Tuning the mean nearest-neighbour distance of GeO2 (rutile) by thickness of a film with (100) faces

For GeO2 (rutile), the thickness of a film with (100) faces that gives a mean nearest-neighbour distance of 1.863 Å, within 0.001 Å, is sought with PBEsol calculations in the unnamed code. The search is limited to runs at 6.6, 8.9, 11.1 and 13.3 Å.

The first run, at 6.6 Å, gives 1.847 Å.

The first run sat at the edge of the settings and fell short. Only one side is left to try. 8.9 Å comes next and yields 1.854 Å.

The last step went the right way but not far enough. At 11.1 Å, further on, the result is 1.860 Å.

Going further in the same direction, to 13.3 Å, gives 1.864 Å.

That is close enough to 1.863 Å, within tolerance, so no further run is made.